The question here is which of 15 crystals that contain tellurium has a density of 5.268 g/cm³, within 0.200 g/cm³. We calculate the density one candidate at a time, with PET-MAD-S 1.6 in UPET 0.3.1. Each candidate's mean atomic mass is available from the outset and is listed below.

```
candidate            mean atomic mass (u)
GeSnTe2 (P4/mmm)                    111.6
Mg2Zn3PbTe6 (P3m1)                  101.5
Cd3HgPb2Te4Se2 (Cm)                 135.0
Mg4PbTe4Se (R3m)                     89.4
Hg3Te2Se (P3m1)                     156.0
Zn6Te4SeS (C2)                       84.5
HgGeTeS (P4/mmm)                    108.2
Zn5PbTe5Se (P3m1)                   104.3
Zn2Cd4Te5Se (Pmm2)                  108.1
Mg7PbTe2Se6 (Amm2)                   69.1
K6ZnTe4 (P6_3mc)                     73.7
PtBiTe (P2_13)                      177.2
Zn4PTe2Br (Pmm2)                     78.4
Cd2Cu4Si2Te7Se (P1)                  94.2
SbTe3 (R3m)                         126.1
```

The search draws on a trend seen in earlier results for crystals that contain tellurium: a higher mean atomic mass mostly comes with a higher density.

To begin, we calculate SbTe3 and obtain 6.643 g/cm³. Above target. Going to a lower mean atomic mass, we calculate Zn5PbTe5Se (104.3 u) and get 5.785 g/cm³. Drawing a straight line through the two latest results, we expect the target near a mean atomic mass of 91.2 u. The closest remaining candidate is Mg4PbTe4Se (89.4 u), which gives 4.313 g/cm³. The last two results, joined by a straight line, point to a mean atomic mass near 99.1 u. Running Mg2Zn3PbTe6, whose mean atomic mass of 101.5 u is the nearest among those left, gives 5.144 g/cm³. This crystal meets the target within the tolerance. The search took four runs in total.